I look for the pressure at which the maximum atomic spin moment of SrZrFe2O6 (P4/mmm) comes to 1.902 μB, within 0.030 μB, using PBEsol in SIESTA. I can give results for 0, 4, 8, 12 and 16 GPa only, since these are the settings at which runs are possible.

I start at 16 GPa, which gives 1.480 μB. The first run uses the setting at one end of the range and gives a value that is too low. Only settings on one side remain, so 8 GPa comes next. It gives 1.792 μB. A straight line through the last two runs reaches the target at about 5.2 GPa. The nearest available setting is 4 GPa, which gives 1.919 μB. With this, the search is done. The result is within the tolerance, and it took three runs.

Here is the complete set of runs, in the sequence in which I performed them.

| pressure (GPa) | max. spin moment of an atom (μB) |
|---|---|
| 16 | 1.480 |
| 8 | 1.792 |
| 4 | 1.919 |